To locate the share of Ga replaced by Al giving a mean nearest-neighbour distance of 1.920 Å (within 0.001 Å) for GaInCu2O4 (P-3m1), a series of MACE-MPA-0 calculations was run in MACE 0.3.16. The grid of settings comprised 0, 33.3, 66.7 and 100 % only.

The initial setting was 0 %, giving 1.926 Å.

A value that was too high came from the first run, which used an extreme setting. The remaining settings all lay on one side, so 66.7 % was taken next, with a result of 1.920 Å. This met the target: at 66.7 %, the value was 1.920 Å, after two runs in total.